Which of 13 crystals of space group Immm has a minimum direct gap of 0.36 eV, within 0.08 eV? Candidates are calculated one by one with PBEsol in FLEUR. Before these calculations, all structures had been relaxed with r2SCAN. The mean atomic mass is already known for every candidate:

| candidate | mean atomic mass (u) |
|---|---|
| Mg3Cd2O5 | 38 |
| Hf2TiO6 | 56 |
| Sc2AlN3 | 26 |
| Hf3PbO8 | 73 |
| Pb3TeSe2 | 151 |
| TiSi2GeO8 | 25 |
| CuBiO2 | 76 |
| ZrHf2TiO8 | 52 |
| Mg5Se4S | 47 |
| Si2GeSnO8 | 31 |
| ScGa2N3 | 38 |
| RbK2Cl3 | 45 |
| ScIn2N3 | 53 |

For crystals of space group Immm, a higher mean atomic mass has mostly come with a smaller minimum direct gap in earlier results, and the choice uses this.

1. The first candidate is CuBiO2. Its minimum direct gap comes out as 0.67 eV.
2. Too high. A crystal with a higher mean atomic mass comes next: Pb3TeSe2, at 151 u. It gives 0.32 eV.

Done in two runs: this crystal is the one that was looked for.